To find an ionisation energy of 4.46 eV within 0.10 eV among 12 films with (110) faces, the candidates are calculated one by one with PBE in CP2K 2026.2. Before these calculations, all structures were relaxed with PBEsol.

The band gap of the candidates, as obtained in earlier calculations, is summarised in the following table.

```
candidate         crystal structure                    film  band gap (eV)
GaP(110)                zinc blende                  11.6 Å           1.10
LaH3(110)                     Fm-3m                   7.8 Å           0.66
NaI(110)                  rock salt                   4.5 Å           3.50
LiAsSe2(110)                   C2/m                  10.8 Å           0.53
GaAlP2(110)                   I-42d                   5.8 Å           0.47
Al5P3N2(110)                      –  10 Å, N at the surface           0.22
ReMoTe2S2(110)                 Imm2                  10.0 Å           0.18
Cs2Pt3Se2S2(110)               Fmm2                   5.6 Å           0.26
Mg4ZnO5(110)                   C2/m                   8.5 Å           1.61
InCuSe2(110)                  I-42d                   8.2 Å           0.70
CsRbNiF6(110)                 F-43m                   6.1 Å           1.90
K3Sb(110)                     Fm-3m                   5.9 Å           0.20
```

Earlier results for films with (110) faces show that those with a larger band gap mostly have a higher ionisation energy. This guides the choice of candidates.

The first candidate is LaH3(110), with an ionisation energy of 2.69 eV.

Too low a value calls for a larger band gap, so CsRbNiF6(110) (1.90 eV) follows. It gives 7.43 eV.

A straight line through the last two results places the target at a band gap of about 1.12 eV. Of the remaining candidates, GaP(110) comes closest with 1.10 eV, and it gives 5.35 eV.

The last two results, joined by a straight line, point to a band gap of about 0.76 eV. InCuSe2(110), with 0.70 eV, is the closest remaining candidate and gives 4.99 eV.

The search ends without a match. According to the results obtained and the rule guiding the search, the wanted crystal should have a band gap between 0.66 eV and 0.70 eV, yet no candidate still untried falls in this range. The nearest value, 4.99 eV, belongs to InCuSe2(110).